The aim here is to find the share of Zn replaced by Cd at which MgZn5O6 (P3m1) has a mean nearest-neighbour distance of 2.005 Å, within 0.002 Å, using PBE calculations in the unnamed code. Runs are possible at 0, 20, 60, 80 and 100 % and at no other setting.

We start at 100 %, which gives 2.159 Å. The first run used a setting at the end of the available range, and its result was too high. Only settings on one side therefore remain, and the next to try is 80 %, which gives 2.102 Å. A linear estimate from the last two results puts the target at roughly 46 %, so the next run is at 60 %. It gives 2.045 Å. Still short of the target, although the direction was correct. A run further on, at 0 %, returns 1.997 Å. The target is enclosed by the results at 0 % and 60 %. An intermediate setting, 20 %, returns 2.009 Å. The search ends without a match. Settings 0 % and 20 % are adjacent and bracket 2.005 Å, yet both results fall outside the tolerance. Of the two, 20 % comes closest with 2.009 Å, and linear interpolation places the target at roughly 13 %.